Thickness of a film with (11-20) faces and the work function of LuZrHf2 (P-6m2)

The target is a work function of 3.146 eV for LuZrHf2 (P-6m2), within 0.007 eV. To find the thickness of a film with (11-20) faces that gives it, runs with PBEsol in VASP 6.6.1 were made. Runs are restricted to 4.8, 6.4, 8.1 and 9.7 Å, and no intermediate settings can be computed.

With the first setting, 8.1 Å, the value is 3.161 eV. One run leaves the direction open, and the value is too high. The second run, at 9.7 Å, gives 3.143 eV. The target of 3.146 eV is met within the tolerance, and no further runs are needed.